This entry searches 9 sheets that contain vanadium for one with a band gap of 0.7 eV, allowing 0.1 eV. I calculate candidates in turn with r2SCAN+D3(BJ), using the unnamed plane-wave code.

Below, the candidates are listed with their mean nearest-neighbour distance, taken from earlier calculations.

\begin{tabular}{lrr}
\hline
candidate & form & mean nearest-neighbour distance (Å) \\
\hline
TaVMoO8 & single layer & 1.75 \\
VSnS4 & single layer & 2.43 \\
V2O5 & 2 layers & 1.68 \\
VS2 & 4 layers & 2.34 \\
V2MoO8 & single layer & 1.71 \\
V2Pd3S8 & 3 layers & 2.18 \\
ZrHfV2Se8 & single layer & 2.57 \\
TaVS5 & single layer & 2.23 \\
V2Se & 2 layers & 2.54 \\
\hline
\end{tabular}

For sheets that contain vanadium, earlier results suggest that a larger mean nearest-neighbour distance mostly goes with a smaller band gap, and the choice of candidates follows this.

I start with V2Pd3S8, which gives 1.3 eV. Too high, so I pick VSnS4, whose mean nearest-neighbour distance is larger at 2.43 Å. Its result is 0.0 eV. The last two results, on a straight line, call for a mean nearest-neighbour distance near 2.30 Å. VS2 comes closest with 2.34 Å and gives 0.0 eV. Below target. The next choice is TaVS5, with a smaller mean nearest-neighbour distance of 2.23 Å, giving 0.0 eV. Summary after four runs: the search found no crystal. With 0.7 eV as the target, the search rule and the results in hand place the wanted mean nearest-neighbour distance between 2.18 Å and 2.23 Å, and no remaining candidate has a value there. The closest result was 1.3 eV, for V2Pd3S8.